### Search for a specified formation energy in crystals that contain aluminium

This section identifies which of 12 crystals that contain aluminium reaches a formation energy of -1.066 eV/atom to within 0.030 eV/atom. Each candidate is calculated in turn with PET-OMat-S in UPET. For each candidate, the mean nearest-neighbour distance from earlier calculations is given below.

```
candidate,mean nearest-neighbour distance (Å)
ZnAlSbTe (R3m),2.6661
Al2GaInSe2S4 (Pm),2.3539
La2Al3Ru (R-3m),2.9575
Al4Co4NiRu (P4/mmm),2.4812
YScAl2N4 (Pm),1.9672
Nb2Al3Cu (P6_3/mmc),2.6282
AlGaAu (R-3m),2.6212
AlFe2Sn (Heusler),2.5957
TiAlNi2 (Heusler),2.5489
Al4Cu4PdSn (Cm),2.5004
AlGa2SbP2 (I-4m2),2.4546
Al3Ni4 (I4/mmm),2.4355
```

Among crystals that contain aluminium, a larger mean nearest-neighbour distance mostly goes with a higher formation energy, according to earlier results. The search uses this trend.

For AlGa2SbP2, the first candidate, the formation energy comes out as -0.338 eV/atom. Being above the target, the result calls for a smaller mean nearest-neighbour distance. The next candidate, YScAl2N4 at 1.9672 Å, gives -1.379 eV/atom. Since the result falls short of the target, the next candidate has a larger mean nearest-neighbour distance. This is Al2GaInSe2S4 (2.3539 Å), which gives -0.743 eV/atom. The results indicate that the wanted crystal should have a mean nearest-neighbour distance between 1.9672 Å and 2.3539 Å, in line with the rule used to select candidates. None of the candidates not yet computed lies in this range. The closest value obtained was -1.379 eV/atom, for YScAl2N4, with -1.066 eV/atom as the target. The search comprised three runs in total.